# Target density of AlGaBi2 (P3m1) and the corresponding biaxial strain in the (0001) plane

The question is at which biaxial strain in the (0001) plane the density of AlGaBi2 (P3m1) comes to 6.54 g/cm³, within 0.02 g/cm³. It was answered by calculations with PBEsol using GPAW 26.7.0. Runs are restricted to the settings 0, +1, +2 and +3 %.

The search was begun at 0 %, where 6.73 g/cm³ was obtained.
The result up to this point was too high. This, together with the fact that stretching a crystal usually lowers its density, led to +1 % being calculated next, and 6.63 g/cm³ was obtained.
A straight line through the last two runs reaches the target at about +1.9 %. The nearest available setting, +2 %, gave 6.53 g/cm³.
This result is within the tolerance, so the search was concluded.

All runs are summarized below in chronological order.

| strain (%) | density (g/cm³) |
|---|---|
| 0 | 6.73 |
| 1 | 6.63 |
| 2 | 6.53 |